This section seeks the pressure that brings the band gap of K2ZrZnO4 (F-43m) to 1.862 eV, within 0.004 eV. The calculations are done with PBEsol in SIESTA 5.4.2. Only the settings 0, 1.5, 3 and 6 GPa were available for the runs.

The first run, at 0 GPa, gives 1.951 eV. A value that is too high at an end of the range leaves just one direction to go. So the search moves to 1.5 GPa. This run gives 1.931 eV.

From a straight line through the last two points, about 6.7 GPa should reach the target. Running at the nearest setting, 6 GPa, gives 1.863 eV. Here the tolerance is met, and the search stops after three runs in total.